At what biaxial strain in the (001) plane is the minimum direct gap of ZrTiPb2O6 (P4mm) 1.933 eV, to within 0.007 eV? We find out with LDA calculations in VASP. Runs are possible only at -0.5, 0, +0.5 and +1 %.

A run at 0 % opens the search with 1.880 eV. The result falls short of the target. With one run the direction is unknown, so the next run uses −0.5 %, which gives 1.931 eV. This meets the target of 1.933 eV within the tolerance, and the search stops.